At which biaxial strain in the (001) plane does the density of Li4TeSeO8 (Amm2) reach 3.699 g/cm³, within 0.010 g/cm³? Answered by MACE-MPA-0+D3(BJ) calculations in MACE 0.3.16. Only -3, -1.5, 0, +1.5 and +3 % are available as settings.

Run 1, at 0 %, gives 3.768 g/cm³. So far the value is too high. It is known that stretching a crystal usually lowers its density, so the next run uses +1.5 % and gives 3.704 g/cm³. That meets the target of 3.699 g/cm³ within tolerance after two runs. Search complete.